Search over strain along [110] under uniaxial stress for a target uniaxial stress in Ag (fcc)

The question is at which strain along [110] under uniaxial stress the uniaxial stress of Ag (fcc) reaches -4.012 GPa, within 0.300 GPa. Calculations with PBEsol in SIESTA answer it. Runs are available only at -3, -1.5, +1.5 and +3 %.

The first run, at -1.5 %, gives -1.525 GPa.

So far the result is too high. Because more stretching needs more tensile stress, the search moved to -3 %. That run gave -3.887 GPa.

This value lies close enough to the target of -4.012 GPa. The search is complete.